A screen of crystals of space group P4/mmm that contain molybdenum for a chosen elastic constant C13

Among 9 crystals of space group P4/mmm that contain molybdenum, we searched for one with an elastic constant C13 of 265 GPa, within 3 GPa, calculating the elastic constant C13 with PBEsol in VASP for one candidate at a time. For each candidate, the formation energy had been obtained in earlier calculations. These values are shown below.

```
candidate,formation energy (eV/atom)
ZrMoC2,-0.3965
Al2RhMo,-0.4981
HfMoC2,-0.4617
TaMo2,-0.1539
NbMoSi4,-0.5818
TiMoC2,-0.5080
Ti3Cu2Mo,-0.0970
Ru2WMo,0.0628
WMoO6,-2.0677
```

Previous results on crystals of space group P4/mmm that contain molybdenum showed the formation energy and the elastic constant C13 mostly rising together, those with a higher formation energy having a higher elastic constant C13. This guided the search.

First, 142 GPa was obtained for Al2RhMo.

To raise the result, we selected Ru2WMo, whose formation energy of 0.0628 eV/atom was higher, and obtained 263 GPa.

The result met the target of 265 GPa within the tolerance, and this crystal was taken as the one sought.